**Which of the crystals that contain boron has the desired minimum direct gap?**

The question is which of 12 crystals that contain boron has a minimum direct gap of 4.4 eV, within 0.2 eV. The minimum direct gap was calculated for one candidate at a time, with RPBE in VASP.

The table below gives the mean nearest-neighbour distance of the candidates, taken from earlier calculations.

| candidate | structure | mean nearest-neighbour distance (Å) |
|---|---|---|
| Al2BP3 | I-4m2 | 2.231 |
| B2PN | P3m1 | 1.709 |
| B2PN | P-4m2 | 1.751 |
| AlBN2 | Cm | 1.680 |
| AlBN2 | P-4m2 | 1.712 |
| GaBSbP | P3m1 | 2.181 |
| Al2BN3 | I-4m2 | 1.784 |
| AlBP2 | P3m1 | 2.105 |
| Ga3BAs4 | P-43m | 2.306 |
| AlBN2 | P3m1 | 1.658 |
| AlBAs2 | P3m1 | 2.218 |
| AlBAsN | R3m | 1.813 |

Among crystals that contain boron, a larger mean nearest-neighbour distance has generally gone together with a smaller minimum direct gap in earlier results. The selection here is guided accordingly. Starting with B2PN (P-4m2), the result is 0.5 eV. Too low, so AlBN2 (P3m1) was next, as its mean nearest-neighbour distance of 1.658 Å is smaller. The result was 4.8 eV. Draw a straight line through the last two points. It reaches the target at a mean nearest-neighbour distance of roughly 1.667 Å. AlBN2 (Cm), at 1.680 Å, is the closest match left. It gives 4.4 eV. That matches the target of 4.4 eV, so this crystal is the one looked for.